### Target mean nearest-neighbour distance of Ba2GeSnO6 (P4/mmm): search over biaxial strain in the (001) plane

Which biaxial strain in the (001) plane gives Ba2GeSnO6 (P4/mmm) a mean nearest-neighbour distance of 2.124 Å, within 0.001 Å? This is determined with rigid-ion Morse in LAMMPS. Runs are possible only at the following settings: -1.2, 0, +1.2 and +2.4 %.

First run at 0 %: 2.129 Å.
The value so far is too high. Since stretching a crystal usually moves its atoms apart, the next run uses −1.2 %, which gives 2.124 Å.
This is within the tolerance. The search is complete after two runs.